Suppose we need the minimum direct gap of ZrTiPb2O6 (I4mm) to be 2.75 eV, to within 0.02 eV. At which biaxial strain in the (001) plane does that happen? Calculations with PBEsol in GPAW can tell us. Before you choose, check which settings are available. The calculations exist only for -2, -1, 0, +1 and +2 %.

The first calculation, at 0 %, gives 2.55 eV. Since the result is too low and a single run cannot show the direction, we try −1 % next, which gives 2.66 eV. Next, we draw a straight line through the last two points. It meets the target near −1.8 %, so we run at −2 %, the closest setting, and get 2.74 eV. This result is close enough to the target of 2.75 eV, and the search stops here after three runs.